The search covers 10 films with (110) faces, looking for an electron affinity of 3.914 eV with a tolerance of 0.100 eV. Each candidate is calculated separately with PBEsol+D3 in SIESTA. Earlier calculations give the band gap of each candidate, listed in the table below.

| candidate | crystal structure | film | band gap (eV) |
|---|---|---|---|
| ZnO(110) | zinc blende | 4.8 Å | 1.75 |
| RbCl(110) | CsCl type | 8.2 Å | 4.61 |
| In2Ge2O7(110) | C2/m | 16.0 Å | 1.40 |
| GaCuSe2(110) | I-42d | 7.9 Å | 1.28 |
| Sn2IF3(110) | Cmcm | 12.2 Å | 2.68 |
| AlAs(110) | zinc blende | 22.3 Å | 0.90 |
| RbI(110) | CsCl type | 12.3 Å | 3.34 |
| CdTe(110) | zinc blende | 4.6 Å | 2.19 |
| ZnS(110) | zinc blende | 3.9 Å | 3.19 |
| ZnF2(110) | rutile | 13.6 Å | 3.39 |

Within films with (110) faces, those with a larger band gap have mostly shown a smaller electron affinity in earlier results, and the selection follows this rule.

1. The search opens with ZnS(110), at 3.002 eV.
2. The next candidate, Sn2IF3(110), has a smaller band gap of 2.68 eV, chosen because the last result was too low. Its result is 2.691 eV.
3. Against the rule of thumb, the value for Sn2IF3(110) is further from the target than before. The band gap is therefore not all that counts, and further candidates follow. A value that is too low calls for a smaller band gap, so ZnO(110), whose band gap is 1.75 eV, is calculated next, giving 3.874 eV.

This is the crystal sought, and the search ends.